For Fe2NiRu (P4/mmm), we looked for the strain along [001] under uniaxial stress at which the maximum atomic spin moment was 3.10 μB, give or take 0.01 μB. We ran r2SCAN in the unnamed code at one setting after another. We did not relax the structures in this step. They had already been relaxed with PBEsol. We restricted ourselves to 0, +1, +2 and +3 %, because no calculations could be carried out at any other setting.

Our first run was at 0 %. It gave 3.02 μB. We had started at one end of the range, and the result there was already too low. Because no setting lay further out on that side, the search could only continue in the other direction. The next run used +1 % and returned 3.06 μB. A linear estimate from the last two runs put the target near +2.0 %. We used +2 %, the closest setting we could take, and obtained 3.08 μB. From the last two points, a straight line gave about +3.0 % for the target. The nearest available setting was +3 %. It gave 3.10 μB. That met the target: at +3 % the value was 3.10 μB. We needed four runs in total to reach 3.10 μB.

Here are all of the runs from this walkthrough, listed in the order they were made.

```
strain (%),max. spin moment of an atom (μB)
0,3.02
1,3.06
2,3.08
3,3.10
```